# Search among crystals that contain indium for a target minimum direct gap

The question is which of 12 crystals that contain indium has a minimum direct gap of 1.5 eV, within 0.1 eV. The minimum direct gap is calculated with SCAN in VASP, one candidate at a time. The crystal structures had been relaxed with PBEsol before these calculations.

The mean atomic mass is available for all candidates. The table shows it.

\begin{tabular}{lrr}
\hline
candidate & structure & mean atomic mass (u) \\
\hline
Al3InN4 & P3m1 & 31.47 \\
GaIn3N4 & P6\_3mc & 58.78 \\
Al3In2As3P2 & R3m & 59.73 \\
Al5In2Sb7 & I-4m2 & 86.92 \\
GaIn2BN4 & P3m1 & 45.78 \\
Y2AlInN4 & P3m1 & 46.96 \\
AlIn2Sb3 & P3m1 & 103.65 \\
YIn2N3 & Immm & 60.09 \\
ScAlGaInSe6 & R3 & 73.03 \\
GaIn3N4 & R-3m & 58.78 \\
NaInSi2O6 & C2/c & 29.00 \\
Sc3In2N5 & R-3m & 43.45 \\
\hline
\end{tabular}

The choice of candidates relies on earlier results for crystals that contain indium. There, the minimum direct gap mostly falls as the mean atomic mass rises. Those with a higher mean atomic mass mostly have a smaller minimum direct gap.

Run 1: Al3In2As3P2. Result: 1.3 eV. The result falls short. The search moves to a lower mean atomic mass. The candidate is GaIn3N4 (P6_3mc), at 58.78 u. The result is 0.4 eV. The step to GaIn3N4 (P6_3mc) went the wrong way. The mean atomic mass is therefore not the only factor. Since the value is too low, Sc3In2N5 follows. Its mean atomic mass of 43.45 u is lower. The calculation gives 2.3 eV. A straight line through the last two results puts the target at a mean atomic mass of about 49.90 u. Among those left, Y2AlInN4 comes nearest, at 46.96 u. It gives 1.5 eV. Its value meets the target of 1.5 eV within the tolerance. The search stops with this crystal.